The question to be answered is which of 15 crystals that contain magnesium has an effective electron mass of 0.22 mₑ, within 0.01 mₑ. The effective electron mass is calculated for one candidate at a time with PBEsol in GPAW.

The minimum direct gap of each candidate is known from earlier calculations and is listed in the table below.

| candidate | structure | minimum direct gap (eV) |
|---|---|---|
| Mg2ZrTiO6 | P4/mmm | 0.984 |
| Mg2Zn2Te3S | Pm | 0.527 |
| MgSnN2 | R-3m | 2.163 |
| CaMg2N2 | P-3m1 | 2.132 |
| Mg2SiSnO6 | R3 | 3.624 |
| Mg2HgSeS2 | Imm2 | 1.366 |
| MgZn4CdO6 | C2 | 0.697 |
| Mg2BrCl3 | P-6m2 | 2.853 |
| Mg2AlCuS4 | I-42m | 2.043 |
| MgBeHg2Te4 | P3m1 | 0.319 |
| Mg4GeBr4 | P-43m | 0.631 |
| Mg3Zn3Te5Se | P3m1 | 0.953 |
| Mg2Cd2Te3Se | Fmm2 | 1.317 |
| MgSe | rock salt | 2.528 |
| Mg4HgTe5 | I-4 | 1.680 |

Earlier results for crystals that contain magnesium show that those with a larger minimum direct gap mostly have a larger effective electron mass. This is used to guide the choice of the next candidate.

For MgSe, taken first, the effective electron mass comes out as 0.28 mₑ. Since the result exceeds the target, the next candidate should have a smaller minimum direct gap. CaMg2N2 is chosen (2.132 eV), and 0.22 mₑ is obtained. Since the target of 0.22 mₑ is met within the tolerance, this crystal is taken as the answer.